The search covers 16 crystals that contain indium. Its aim is a band gap of 2.7 eV, within 0.1 eV. Each step is one calculation with r2SCAN in VASP. These calculations start from structures relaxed with PBEsol.

The following table lists each candidate with its mean atomic mass.

```
candidate      structure  mean atomic mass (u)
ScAlGaInN4          Imma                 39.06
Y6ScInN8            C2/m                 50.33
Ga2InBi3            P3m1                146.87
LaInPd2         P6_3/mmc                116.64
AlInB10As12           Cm                 47.87
Ba2NbInO6         P4/mmm                 57.84
AlInAsP3            P3m1                 51.61
Al5InN6             C2/m                 27.81
Ca2YInSe5         Cmc2_1                 75.42
YIn2N3             P-3m1                 60.09
InAgO3               R3m                 54.14
NaInS2              R-3m                 50.48
Ga2In4Sb2AsP3         Cm                 84.17
InAg9AuBi             Pm                124.30
Na2ScInF6          Fm-3m                 31.97
Hf4In2CN           P-3m1                121.20
```

Among crystals that contain indium, a higher mean atomic mass mostly goes with a smaller band gap. This rule comes from earlier results. It is used to pick the next candidate.

1. First, AlInAsP3 is calculated. It gives 0.0 eV.
2. A result that is too low calls for a lower mean atomic mass. The candidate Al5InN6 has 27.81 u. It yields 4.1 eV.
3. The last two results, joined by a straight line, suggest a mean atomic mass of about 35.94 u. Among those left, ScAlGaInN4 (39.06 u) is closest, and it gives 2.5 eV.
4. If the last two results are joined by a straight line, the target corresponds to a mean atomic mass of roughly 37.65 u. Among those not yet calculated, Na2ScInF6 (31.97 u) is nearest, and the result is 2.7 eV.

This crystal meets the target of 2.7 eV. The search ends here.